A volume per atom of 14.680 Å³, within 0.010 Å³, was sought for TaNb2Al7Co2 (Cm) by varying the strain along [010] under uniaxial stress. All runs were performed with PBEsol in VASP. Runs are restricted to the settings -1.5, -0.75, 0, +0.75 and +1.5 %.

The first run, at +0.75 %, gave 14.812 Å³.
Because stretching a crystal usually gives it more volume, a value that is too high indicates on which side the next setting should lie. Accordingly, -0.75 % was tried, with a result of 14.673 Å³.
The target is thus reached at -0.75 %, with 14.673 Å³.